The task is to find the biaxial strain in the (0001) plane at which PbSbAsO6 (P-31c) has a volume per atom of 14.07 Å³. A result within 0.04 Å³ counts. We use MACE-MPA-0 in MACE. Our choice is limited to -2.4, -1.2, 0, +1.2 and +2.4 %. Any other setting is outside what we can compute.

We start at 0 %. The result is 14.29 Å³. Physics tells us that stretching a crystal usually gives it more volume. The value is too high, so we step to -2.4 %. The result is 13.89 Å³.

Fit a straight line to the last two points. The target falls at roughly -1.3 %. So we run at -1.2 %, the nearest setting. We get 14.09 Å³. That is within the tolerance, so the search ends.